Among crystals of four elements, a crystal with the wanted mean nearest-neighbour distance

The question for this entry: which of 9 crystals of four elements has a mean nearest-neighbour distance of 2.01 Å, within 0.04 Å? We calculate the mean nearest-neighbour distance with MACE-MPA-0 in MACE 0.3.16, one candidate at a time. Each candidate's mean atomic mass is known in advance and given below.

| candidate | mean atomic mass (u) |
|---|---|
| Zn2GaNiSb2 (P-4m2) | 84 |
| CuGeBiSe (R3m) | 106 |
| La2VCoS6 (P4/mmm) | 58 |
| AlGaIn3P5 (Cm) | 60 |
| VMo3Si4Ge4 (Imm2) | 62 |
| Ba3P6N8O6 (P-3) | 35 |
| La2Te2BrCl (P2_1/c) | 108 |
| SmYAu2Bi4 (P4mm) | 184 |
| ZrNb5CN5 (P4mm) | 53 |

A useful guide for crystals of four elements: in earlier results, a higher mean atomic mass mostly came with a larger mean nearest-neighbour distance. We choose candidates with this in mind.

We start with Zn2GaNiSb2, which gives 2.63 Å. Too high. The next candidate is ZrNb5CN5, with a lower mean atomic mass of 53 u, and it gives 2.20 Å. A linear estimate from the last two results points to a mean atomic mass of about 39 u. The closest remaining candidate is Ba3P6N8O6, at 35 u. It gives 1.74 Å. Closing this search with no result. The mean atomic mass we need lies between 35 u and 53 u, judging from the results and from the rule we used to choose candidates. There is no candidate left untried in that range. Our best result was 2.20 Å, obtained for ZrNb5CN5.